Among 14 crystals of space group P3m1 that contain sulfur, the one with a density of states near the Fermi level of 0.195 states/eV per atom, within 0.020 states/eV per atom, is sought. The density of states near the Fermi level is calculated with r2SCAN+rVV10 in VASP for one candidate at a time. These calculations were performed on structures that had already been relaxed at the rev-vdW-DF2 level. Before the search, the mean atomic mass of each candidate is already available, as shown in the following table.

\begin{tabular}{lr}
\hline
candidate & mean atomic mass (u) \\
\hline
ZrTiVS6 & 42 \\
ZrWSeS3 & 75 \\
TiWSeS3 & 68 \\
RePbSe2S2 & 103 \\
Sn2Te3S & 109 \\
WPbTe2S2 & 118 \\
WSeS & 98 \\
NbMoSeS3 & 61 \\
TaWSeS3 & 90 \\
Pt3Se5S & 112 \\
HfWSeS3 & 90 \\
GePbCS & 81 \\
PtWTe2S2 & 116 \\
TaMoTe3S & 115 \\
\hline
\end{tabular}

The choice of candidates is guided by earlier results for crystals of space group P3m1 that contain sulfur, in which a higher mean atomic mass mostly goes with a higher density of states near the Fermi level.

The first candidate is WPbTe2S2, for which a density of states near the Fermi level of 0.541 states/eV per atom is obtained. This result is above the target, so a crystal with a lower mean atomic mass is taken next: TiWSeS3, whose mean atomic mass is 68 u. It gives 0.261 states/eV per atom. A linear estimate from the last two results places the target near a mean atomic mass of 56 u. The closest remaining candidate is NbMoSeS3, at 61 u, which yields 0.449 states/eV per atom. The result for NbMoSeS3 moved away from the target, contrary to the rule of thumb, which shows that the mean atomic mass is not the only factor. The search is continued. A lower mean atomic mass is sought in the next candidate because the last result lies above the target. This leads to ZrTiVS6, with 42 u, which gives 0.194 states/eV per atom. With this result inside the tolerance, the crystal is identified as the one sought, after four runs.